My goal was to find, among 9 films with (11-20) faces, one whose surface energy comes to 1.16 J/m² within 0.05 J/m². I ran PET-OMAD-S+D3(BJ) calculations in UPET 0.3.1 for one candidate at a time.

From earlier calculations, the mean nearest-neighbour distance of each candidate is already known:

| candidate | crystal structure | film | mean nearest-neighbour distance (Å) |
|---|---|---|---|
| AlGaInP3(11-20) | P3m1 | 6.0 Å | 2.357 |
| GaInSbAs(11-20) | P3m1 | 6.4 Å | 2.524 |
| Al2CS(11-20) | R3m | 8.7 Å | 1.996 |
| ScGaN2(11-20) | P3m1 | 6.7 Å | 1.923 |
| TiSiC2(11-20) | P3m1 | 8.0 Å | 1.886 |
| Al5AsP4(11-20) | R3m | 5.9 Å | 2.338 |
| Al2AsP(11-20) | R3m | 7.9 Å | 2.354 |
| ZnCdTeSe(11-20) | P3m1 | 6.4 Å | 2.503 |
| Cd2TeSe(11-20) | P3m1 | 6.6 Å | 2.626 |

Among films with (11-20) faces, a larger mean nearest-neighbour distance has mostly gone with a lower surface energy in earlier results. I let that steer which candidate to try.

First up was ZnCdTeSe(11-20), at 0.43 J/m².

As the last result was too low, the search moved to a smaller mean nearest-neighbour distance and took Al5AsP4(11-20) (2.338 Å), giving 1.28 J/m².

A linear estimate from the two latest results gives a mean nearest-neighbour distance near 2.361 Å. I picked AlGaInP3(11-20), whose mean nearest-neighbour distance of 2.357 Å is closest, and found 1.12 J/m².

So this one fits, and I did not need to look further.